Among 10 crystals of four elements, we look for one with a mean nearest-neighbour distance of 2.12 Å, to within 0.03 Å. Each candidate is calculated in turn with SevenNet-l3i5, using SevenNet 0.13.0.

For every candidate we already have the mean atomic mass, and the table gives it.

\begin{tabular}{lrr}
\hline
candidate & structure & mean atomic mass (u) \\
\hline
NaDyPd6O8 & Pm-3 & 59.50 \\
La2AlBiO6 & R-3 & 60.98 \\
Al2GaAsN4 & P-42m & 31.83 \\
SrZr3Pb2O9 & P4/mmm & 61.31 \\
In6Sb3AsP2 & Pmm2 & 99.26 \\
ZnAlInO4 & Imma & 38.74 \\
AlGa3Sb3As & P3m1 & 84.54 \\
HfSnPb2O6 & I4/m & 80.76 \\
Sc2AsPO8 & I-4m2 & 26.98 \\
Ti2NbVGe8 & C222 & 68.39 \\
\hline
\end{tabular}

In earlier results for crystals of four elements, the mean atomic mass and the mean nearest-neighbour distance mostly rise together: a higher mean atomic mass tends to come with a larger mean nearest-neighbour distance. This informs which candidate we take.

The search begins with Al2GaAsN4, whose mean nearest-neighbour distance turns out to be 1.95 Å.

Since the value is too low, we pick a candidate with a higher mean atomic mass. That is ZnAlInO4, at 38.74 u, which yields 1.99 Å.

A straight line through the last two results puts the target at a mean atomic mass of about 61.20 u. Of the remaining candidates, SrZr3Pb2O9 comes nearest (61.31 u), and it gives 2.27 Å.

We are above the target, so we move to a lower mean atomic mass and take NaDyPd6O8 (59.50 u). The result is 2.12 Å.

This crystal satisfies the requirement, and we can stop after four runs.